### Adjusting the thickness of a film with (0001) faces to reach a set band gap in K3Sb (P6_3/mmc)

Using LDA in CP2K 2026.2, we determined the thickness of a film with (0001) faces required for the band gap of K3Sb (P6_3/mmc) to equal 0.463 eV within 0.004 eV. The structures were not relaxed in this step but had already been optimised with PBEsol. Runs are available at 5.3, 10.7, 16 and 21.4 Å and at no other settings.

The search started at 5.3 Å, where the value obtained was 0.522 eV. An extreme setting was used for the first run, and its value exceeded the target. The remaining candidates therefore all lay to one side of it. Moving to 10.7 Å gave 0.509 eV. The change was in the correct direction but insufficient, and we therefore proceeded to 21.4 Å, which yielded 0.438 eV. Since the target falls between the values obtained at 10.7 Å and 21.4 Å, we chose 16 Å, which lies between them, and obtained 0.463 eV. The result is within the tolerance, and no further runs were needed. In total the search took four runs.